Task: among 15 crystals of three elements, find one with a Debye temperature of 245.5 K ± 20.0 K. Candidates are calculated one by one with PET-OMat-S in UPET 0.3.1. From earlier calculations, the mean nearest-neighbour distance is available for every candidate. These values are tabulated below.

```json
[
  {"candidate": "Co2NiIr", "structure": "P2_1/m", "mean nearest-neighbour distance (Å)": 2.493},
  {"candidate": "Co10NiPd", "structure": "P3m1", "mean nearest-neighbour distance (Å)": 2.459},
  {"candidate": "MnFeCo2", "structure": "I-4m2", "mean nearest-neighbour distance (Å)": 2.475},
  {"candidate": "ZrFe2Sn", "structure": "Heusler", "mean nearest-neighbour distance (Å)": 2.702},
  {"candidate": "PrCdAu", "structure": "P6_3/mmc", "mean nearest-neighbour distance (Å)": 3.011},
  {"candidate": "TiPdTe4", "structure": "P-3m1", "mean nearest-neighbour distance (Å)": 2.752},
  {"candidate": "ScCdSi", "structure": "P-6m2", "mean nearest-neighbour distance (Å)": 2.752},
  {"candidate": "CoPdGe", "structure": "P4/nmm", "mean nearest-neighbour distance (Å)": 2.397},
  {"candidate": "ScNi3B2", "structure": "P6/mmm", "mean nearest-neighbour distance (Å)": 2.201},
  {"candidate": "Mn4SbAs3", "structure": "P-6m2", "mean nearest-neighbour distance (Å)": 2.572},
  {"candidate": "Ta2VC3", "structure": "Immm", "mean nearest-neighbour distance (Å)": 2.177},
  {"candidate": "VFeRu2", "structure": "Heusler", "mean nearest-neighbour distance (Å)": 2.594},
  {"candidate": "Ni5PdC2", "structure": "C2", "mean nearest-neighbour distance (Å)": 1.902},
  {"candidate": "HfFe6Si6", "structure": "P6/mmm", "mean nearest-neighbour distance (Å)": 2.408},
  {"candidate": "Sn4Se3S5", "structure": "Cm", "mean nearest-neighbour distance (Å)": 2.639}
]
```

For crystals of three elements, a larger mean nearest-neighbour distance has mostly been found together with a lower Debye temperature in earlier results. The next candidate was selected on this basis. Co2NiIr is calculated first: 422.1 K. The value exceeds the target. A larger mean nearest-neighbour distance is chosen, that of TiPdTe4 (2.752 Å), giving 147.1 K. A straight line through the last two results puts the target at a mean nearest-neighbour distance of about 2.659 Å. Of those left, Sn4Se3S5 comes nearest (2.639 Å) and gives 253.5 K. With this result the search ends, since this crystal is the one being looked for.